The question is which share of Mg replaced by Be gives MgGeP2 (I-42d) a density of 3.175 g/cm³, within 0.020 g/cm³. It was answered by calculations with LDA in GPAW 26.7.0. Calculations are available only at the following settings: 0, 25, 50, 75 and 100 %.

The first run, at 75 %, gives 3.387 g/cm³. Too high so far, and one point is not enough to choose a direction. The second run, at 25 %, gives 3.162 g/cm³. The search is finished: the result lies within the tolerance, reached in two runs.